At what pressure is the density of Ca2PI (R-3m) equal to 3.294 g/cm³, within 0.030 g/cm³? We answer with PET-OMat-S runs in UPET 0.3.1. Only the settings 0, 2, 4 and 8 GPa can be used for runs.

Start at 2 GPa: the result is 3.475 g/cm³. With the value too high and given that pressure raises the density, the search moves to 0 GPa. Result: 3.290 g/cm³. Close enough to 3.294 g/cm³, within the tolerance. Done.